Among 11 crystals that contain beryllium, we searched for one with an elastic constant C33 of 130.32 GPa, within 3.00 GPa, calculating the elastic constant C33 with PET-MAD-S 1.6 in UPET for one candidate at a time.

Earlier calculations had provided the mean nearest-neighbour distance for every candidate, as summarised in the following table.

<table>
<tr><th>candidate</th><th>structure</th><th>mean nearest-neighbour distance (Å)</th></tr>
<tr><td>BeInAs</td><td>P6_3/mmc</td><td>2.580</td></tr>
<tr><td>Be4CdS5</td><td>R3m</td><td>2.135</td></tr>
<tr><td>BeSnAs2</td><td>R3m</td><td>2.397</td></tr>
<tr><td>Zn3BeSeS3</td><td>R3m</td><td>2.261</td></tr>
<tr><td>BeAg2SnS4</td><td>I-4</td><td>2.268</td></tr>
<tr><td>LiBe2GePb</td><td>P4/nmm</td><td>2.545</td></tr>
<tr><td>BeHgS2</td><td>P-4m2</td><td>2.254</td></tr>
<tr><td>Be2GaCuS4</td><td>I-42m</td><td>2.171</td></tr>
<tr><td>BeAg2SnSe4</td><td>I-42m</td><td>2.397</td></tr>
<tr><td>MgBeCd2Te4</td><td>P3m1</td><td>2.678</td></tr>
<tr><td>Be2SiSnAs4</td><td>I-4</td><td>2.318</td></tr>
</table>

Candidates were chosen according to earlier findings for crystals that contain beryllium, in which a larger mean nearest-neighbour distance mostly accompanied a lower elastic constant C33. The first candidate was BeInAs, with a calculated elastic constant C33 of 29.74 GPa. This result was too low, so a crystal with a smaller mean nearest-neighbour distance was taken next: Be2GaCuS4, with 2.171 Å, gave 133.19 GPa. The search among crystals ended here, as this candidate matched the target within the tolerance.